The aim was to find the pressure at which the volume per atom of WSeS (R3m) reached 17.61 Å³, within 0.04 Å³. This was answered with LDA calculations in SIESTA. Runs were possible only at the following settings: 0, 1, 2 and 3 GPa.

At 3 GPa, the first run gave 17.41 Å³.
The next setting, 2 GPa, was chosen on the side indicated by the fact that pressure lowers the volume per atom, as the value so far was too low. It gave 17.61 Å³.
The result fell within the tolerance, and no further runs were needed.